The question is which of 10 crystals that contain niobium has a Young's modulus of 153.3 GPa, within 8.0 GPa. The Young's modulus is calculated for one candidate at a time with PET-MAD-S 1.6 in UPET 0.3.1.

Here are the values of formation energy for the candidates, all from earlier calculations:

<table>
<tr><th>candidate</th><th>structure</th><th>formation energy (eV/atom)</th></tr>
<tr><td>Ta2NbRu3</td><td>P4/mmm</td><td>−0.3291</td></tr>
<tr><td>TaNb3As2N2</td><td>Cm</td><td>−0.8251</td></tr>
<tr><td>Ta2Nb2P3N</td><td>C2</td><td>−0.9115</td></tr>
<tr><td>NbAlRu2</td><td>P4/mmm</td><td>−0.6340</td></tr>
<tr><td>Ta2Nb2WC5</td><td>R-3m</td><td>−0.5302</td></tr>
<tr><td>Nb4WSi5</td><td>R-3m</td><td>−0.0962</td></tr>
<tr><td>Zr4HfTaNbN7</td><td>Cm</td><td>−1.7071</td></tr>
<tr><td>Nb4AsP3</td><td>C2</td><td>−1.0223</td></tr>
<tr><td>Nb12Al2GaSn</td><td>Fm-3</td><td>−0.2331</td></tr>
<tr><td>Ti2Nb2C3N</td><td>I4/mmm</td><td>−1.0980</td></tr>
</table>

In earlier results for crystals that contain niobium, those with a higher formation energy have mostly had a lower Young's modulus, and this guides the choice here. The first candidate is Zr4HfTaNbN7, and its Young's modulus comes out at 271.4 GPa. The result is too high, so a crystal whose formation energy is higher comes next. That is Ti2Nb2C3N (−1.0980 eV/atom), which gives 435.7 GPa. For Ti2Nb2C3N the value went the wrong way despite the rule of thumb, which shows that the formation energy alone does not decide the outcome. Even so, the search goes on. As the result lies above the target, the search continues with Nb4WSi5, where the formation energy is higher at −0.0962 eV/atom, and obtains 150.6 GPa. This is the crystal we were looking for, so the search stops here.